# Matching a required density within crystals of space group Pm-3n

Which of 13 crystals of space group Pm-3n has a density of 7.2 g/cm³, within 0.4 g/cm³? We calculate the density one candidate at a time with r2SCAN in VASP.

For all candidates, the mean atomic mass is available beforehand:

```
candidate  mean atomic mass (u)
Al                         27.0
Os                        190.2
Na                         23.0
B                          10.8
Bi                        209.0
Sr                         87.6
Sb                        121.8
Ca3Ti                      42.0
Ge                         72.6
ZrB3                       30.9
BAs3                       58.9
Cr                         52.0
Nb3Pb                     121.5
```

Prior data on crystals of space group Pm-3n link a higher mean atomic mass with a higher density in most cases. This relation directs the search.

We start with Na, which gives 1.0 g/cm³. Since the value lies below the target, we choose Sr, a crystal with a higher mean atomic mass (87.6 u). It returns 2.6 g/cm³. The result falls short of the target. We turn to Sb, whose mean atomic mass is higher at 121.8 u, and obtain 7.3 g/cm³. No further candidates need to be examined, since this crystal meets the tolerance.